We want to find the thickness of a hydrogen-capped film with (10-10) faces at which the minimum direct gap of SiGe (wurtzite) reaches 0.718 eV, within 0.020 eV. To answer this, we run PBE calculations in SIESTA. The crystal structures used here had been relaxed beforehand with PBEsol. The settings open to us are limited to 6.8, 10.2, 13.6 and 16.9 Å, so only these can be considered.

Our starting point is 6.8 Å. There the result is 1.169 eV. Too high at the first, end-of-range setting. That leaves settings on one side only. The next, 10.2 Å, gives 0.922 eV.

That step helped, though not enough, so we continue to 16.9 Å. The result there is 0.729 eV. So 16.9 Å is the answer, with a value of 0.729 eV. We needed three runs to reach it.